# Search among crystals that contain tin for a given Young's modulus

The question is which of 11 crystals that contain tin has a Young's modulus of 194 GPa, within 6 GPa. I calculate the Young's modulus with MACE-MPA-0+D3(BJ) in MACE 0.3.16, one candidate at a time.

The candidates and their formation energies, taken from earlier calculations, are listed below.

| candidate | formation energy (eV/atom) |
|---|---|
| BaSn2PbO6 (Pmm2) | −2.0455 |
| ZrSn3S8 (P2/m) | −0.8024 |
| Sn2Se3S (P3m1) | −0.4393 |
| Zr2GeSnO8 (I-42m) | −2.7027 |
| Ba3SnO5 (I4/mcm) | −2.5342 |
| CaSn3SeS3 (P4/mmm) | −0.9504 |
| Ca2TiSnO6 (R3) | −2.9140 |
| ZnSnAsP (I2_12_12_1) | −0.1553 |
| BeSnS2 (Cm) | −0.6067 |
| Ba2SrSn3O9 (Cmmm) | −2.4642 |
| Sn4TeS7 (P3m1) | −0.4734 |

Earlier results for crystals that contain tin show that those with a higher formation energy mostly have a lower Young's modulus. This relation guides the choice among the candidates.

Starting with Sn4TeS7, I obtain a Young's modulus of 55 GPa. That is too low, so the next candidate should have a lower formation energy. I chose Zr2GeSnO8, whose formation energy is −2.7027 eV/atom. It gives 198 GPa. This is the crystal I was looking for, so the search ends here.